# Finding a target Young's modulus among crystals that contain aluminium

The question is which of 11 crystals that contain aluminium comes within 10 GPa of a Young's modulus of 361 GPa. Calculations with PET-OMat-S+D3(BJ) in UPET check one candidate at a time. The table lists the formation energy of every candidate, taken from earlier calculations.

\begin{tabular}{lr}
\hline
candidate & formation energy (eV/atom) \\
\hline
Sc9AlIn2N12 (C2/m) & -1.6589 \\
Sc2Al2InN5 (R-3m) & -1.3084 \\
LiAl5S8 (F-43m) & -1.2622 \\
AlIn3SbAsP2 (Pm) & -0.1478 \\
AlIn4Sb2P3 (Cm) & -0.1383 \\
ScAlIn2N4 (R3m) & -0.7316 \\
Y4AlGaN6 (R3) & -1.3602 \\
AlGa3In2N6 (P31m) & -0.5487 \\
Al2CuAgTe4 (I-42m) & -0.2425 \\
Al3Ga2InSb6 (C2) & -0.0568 \\
AlGa2In3Se4S2 (Cm) & -0.5808 \\
\hline
\end{tabular}

The choice follows a trend seen in earlier results for crystals that contain aluminium. Those with a higher formation energy mostly have a lower Young's modulus.

The search begins with AlGa3In2N6, whose Young's modulus is 221 GPa. The value is too low. Next comes Sc2Al2InN5, with a lower formation energy of −1.3084 eV/atom, and it gives 357 GPa. That is within the tolerance, so this crystal is the one sought. The search stops here.